**In3Au2Pd (R3m): density against pressure**

At which pressure does the density of In3Au2Pd (R3m) reach 10.856 g/cm³, within 0.080 g/cm³? Calculations with PET-OMat-S in UPET answer this. Runs are possible only at 0, 2, 4 and 8 GPa.

First run: 2 GPa. Result: 10.375 g/cm³. At this point the value is too low. The next setting follows from a known fact: pressure raises the density. So we take 8 GPa. This gives 11.047 g/cm³. Between 2 GPa and 8 GPa the target is crossed. The next setting is 4 GPa. It gives 10.623 g/cm³. The results for 4 GPa and 8 GPa bracket 10.856 g/cm³. Both miss the tolerance. We report 8 GPa as the closest, with 11.047 g/cm³. A straight line through the two results gives about 6.2 GPa for the target.

The runs are collected in the following table, in the order they were made.

```
pressure (GPa)  density (g/cm³)
2                        10.375
8                        11.047
4                        10.623
```